At what pressure does the static permittivity of SrSiO3 (cubic perovskite) reach 16.89, within 0.20? We answer this with calculations using SG4 in VASP. Only the following settings are available for runs: 0, 5, 10 and 15 GPa.

The first run, at 0 GPa, gives 19.24. The result at the extreme setting exceeds the target, which leaves settings on a single side. Of these, 10 GPa is the next to run, and it returns 15.45. Drawing a straight line through the last two results, we expect the target near 6.2 GPa. We run at 5 GPa, the closest setting available, and obtain 16.99. The value falls within the tolerance, so no further runs are needed. In all, the search took three runs.

It helps to see all the runs together. The table gives them in the order in which they were done.

| pressure (GPa) | static relative permittivity |
|---|---|
| 0 | 19.24 |
| 10 | 15.45 |
| 5 | 16.99 |